**Finding the biaxial strain in the (001) plane that gives Si2Ge2SnC (Cm) a chosen mean nearest-neighbour distance**

We seek the biaxial strain in the (001) plane at which Si2Ge2SnC (Cm) has a mean nearest-neighbour distance of 2.164 Å, to within 0.002 Å, and we use PBE in CP2K 2026.2 to find it. The calculations cover only the settings -1.2, 0, +1.2 and +2.4 %.

The search opens with a run at 0 %. It yields 2.157 Å. The value so far is too low. Since stretching a crystal usually moves its atoms apart, the next run moves to +1.2 %, which gives 2.169 Å. Both 0 % and +1.2 %, two adjacent settings, miss the tolerance, although their results enclose the target 2.164 Å. The best available choice is +1.2 %, with 2.169 Å. Linear interpolation between the two results gives about +0.7 % as the point where the target lies.